The strain along [010] under uniaxial stress at which GeSn3O8 (P2) reaches a target volume per atom

We determine the strain along [010] under uniaxial stress at which GeSn3O8 (P2) has a volume per atom of 11.185 Å³. The tolerance is 0.007 Å³. Calculations use rigid-ion Morse as implemented in LAMMPS 22 Jul 2025. Calculations are available only at -1, 0, +1 and +2 %.

We begin with +1 %, which gives 11.233 Å³. The result to date is too high. The next step follows from the fact that stretching a crystal usually gives it more volume. Setting -1 % gives 11.139 Å³. We draw a straight line through the last two results. It reaches the target at about 0.0 %. At 0 %, the nearest option, we obtain 11.186 Å³. The target, 11.185 Å³, is thus met within the tolerance. In total the search took three runs.